We search for the share of Pd replaced by Rh that brings the lattice parameter c of Pd8Mo (I4/mmm) to 3.795 Å. The tolerance is 0.004 Å. All runs use PBEsol in the unnamed plane-wave code. We can run at 0, 12.5, 62.5, 87.5 and 100 %. No other settings are possible.

A run at 87.5 % comes first. It gives 3.801 Å. This is too high. One run does not show which way to go. A second run at 62.5 % gives 3.808 Å.

The result moved away from the target. Reversing the direction, we run at 100 % and get 3.792 Å. The tolerance is met, so the search ends. It took three runs in total.